# The share of K replaced by Rb that gives KBr (rock salt) a chosen maximum zone-centre vibration frequency

The target is a maximum zone-centre vibration frequency of 97.47 cm⁻¹ for KBr (rock salt), within 2.00 cm⁻¹. The setting to vary is share of K replaced by Rb. Each run uses PBEsol in Quantum ESPRESSO. The settings at which a calculation may be performed are restricted to 0, 25, 50, 75 and 100 %.

At 25 %, the first run yields 114.47 cm⁻¹. Too high so far. One point cannot show the trend. The next run is at 75 %, and it gives 97.17 cm⁻¹. The target is 97.47 cm⁻¹, and this is within the tolerance. We stop here.